Determination of the strain along [100] under uniaxial stress at which Nb2O5 (C2/m) attains a prescribed minimum direct gap

Calculations with PBE, performed in CP2K, are used to find the strain along [100] under uniaxial stress that brings the minimum direct gap of Nb2O5 (C2/m) to 2.793 eV within 0.010 eV. The crystal structures were relaxed beforehand with PBEsol. The set of settings for which runs are possible is limited to -1, 0, +1 and +2 %.

Starting at 0 %, the calculation yields 2.872 eV. As the value is too high and one run gives no indication of the direction to take, the calculation is repeated at +2 %, yielding 2.726 eV.

The last two runs define a straight line that meets the target near +1.1 %. The closest setting that can be used is +1 %, which gives 2.799 eV. This is within the tolerance of the target, 2.793 eV, and the search was ended after three runs.